We want to find the biaxial strain in the (0001) plane at which NiAs (NiAs type) has a mean nearest-neighbour distance of 2.4314 Å, give or take 0.0020 Å. To get there, we run PBEsol in the unnamed code. The runs are limited to -2, -1, 0, +1 and +2 %, with nothing in between.

The first run, at 0 %, gives 2.4177 Å.

The value so far is too low, and we know that stretching a crystal usually moves its atoms apart. That points us to +1 %, which gives 2.4300 Å. So we're within the tolerance, and that ends the search.